This section finds the biaxial strain in the (0001) plane at which Mg2Zn3SeS4 (R3m) has a minimum direct gap of 1.706 eV, within 0.007 eV. The runs use PBEsol in VASP. The calculations cover only the settings 0, +1.5, +3 and +4.5 %.

The first setting is 0 %. It gives 1.731 eV. Too high a result at the end of the range leaves only one direction open. The first run gave such a result. The next run therefore uses +1.5 %. It yields 1.701 eV. With this, the target is reached. Two runs were needed in total.